At which strain along [001] under uniaxial stress does the volume per atom of WMoP2I2 (Pmc2_1) reach 22.529 Å³, within 0.010 Å³? Calculations with r2SCAN+D3(BJ) in VASP 6.6.1 are used to find out. Runs can be performed at -1, 0, +1 and +2 % and at no other settings.

The search begins at 0 %, which gives 22.453 Å³. The value so far is too low. Since stretching a crystal usually gives it more volume, the next setting is +2 %. It gives 22.636 Å³. A linear estimate from the last two results puts the target near +0.8 %. The closest setting available, +1 %, gives 22.533 Å³. This is within the tolerance, and the search ends.